**Which of the films with (100) faces has the wanted minimum direct gap**

One candidate at a time, r2SCAN calculations in VASP give the minimum direct gap of 11 films with (100) faces, until one reaches 3.8 eV within 0.1 eV. Earlier calculations give the mean nearest-neighbour distance of each candidate:

```
candidate        crystal structure    film  mean nearest-neighbour distance (Å)
NaCuSe(100)                 P4/nmm   8.1 Å                                 2.54
Ga2InSb3(100)                I-4m2   6.6 Å                                 2.70
KCdSb(100)                  P4/nmm   4.8 Å                                 3.05
AlIn2SbAs2(100)               Imm2   4.4 Å                                 2.54
KMgBi(100)                  P4/nmm   4.9 Å                                 3.05
SiGeO4(100)                   Cmmm  15.3 Å                                 1.78
Mg5ZnO6(100)                  C2/m  19.0 Å                                 2.09
MgHg2Te3(100)                I-4m2   4.6 Å                                 2.75
SnPbTeSe(100)               P4/nmm   6.6 Å                                 2.81
AlInP2(100)                 Pmn2_1   8.0 Å                                 2.37
CaLi2SiO4(100)               I-42m   5.0 Å                                 1.77
```

Within films with (100) faces, earlier results link a larger mean nearest-neighbour distance to a smaller minimum direct gap in most cases. This points the search to the next candidate.

The calculation for Mg5ZnO6(100), the first candidate, gives 4.0 eV.

The last value is too high. A larger mean nearest-neighbour distance points to NaCuSe(100), at 2.54 Å, which gives 0.7 eV.

Since the value falls short of the target, AlInP2(100) follows, with a smaller mean nearest-neighbour distance of 2.37 Å. It yields 2.4 eV.

No crystal meeting the condition was found in three runs. Taken together with the guiding rule, the results narrow the wanted mean nearest-neighbour distance to the interval between 2.09 Å and 2.37 Å. The untried candidates all lie outside it, so the search ends. The closest value obtained was 4.0 eV, for Mg5ZnO6(100).